Among 12 crystals of space group R3m, a crystal with a maximum zone-centre phonon frequency without LO shift of 596.78 cm⁻¹ is sought, with a tolerance of 20.00 cm⁻¹. Each candidate is calculated in turn, using MACE-MPA-0+D3(BJ) in MACE.

For each candidate, the bulk modulus is available from earlier calculations. The table that follows gives these values.

| candidate | bulk modulus (GPa) |
|---|---|
| Al3Ga2As3P2 | 87 |
| ScZnInO4 | 139 |
| InAgPt3O8 | 120 |
| AgBiPI | 42 |
| Y2AlInN4 | 184 |
| NbAu3Te3Se | 32 |
| Li3NbTe3Se | 15 |
| Al2AsP | 96 |
| Ga5AsP4 | 83 |
| Si4SnC5 | 201 |
| LaYGeI2 | 33 |
| ScSb3Te4Se2 | 33 |

Among crystals of space group R3m, a higher bulk modulus mostly goes with a higher maximum zone-centre phonon frequency without LO shift, as earlier results show. The search uses this to choose the next candidate.

1. The search starts with NbAu3Te3Se, which gives 241.69 cm⁻¹.
2. Since the result is too low, InAgPt3O8 is chosen next for its higher bulk modulus of 120 GPa. It yields 558.70 cm⁻¹.
3. Line through the last two results: bulk modulus ≈ 131 GPa. Nearest candidate left is ScZnInO4 at 139 GPa. It gives 584.58 cm⁻¹.

The result meets the target of 596.78 cm⁻¹ within the tolerance. This crystal is the one sought, and the search ends after three runs.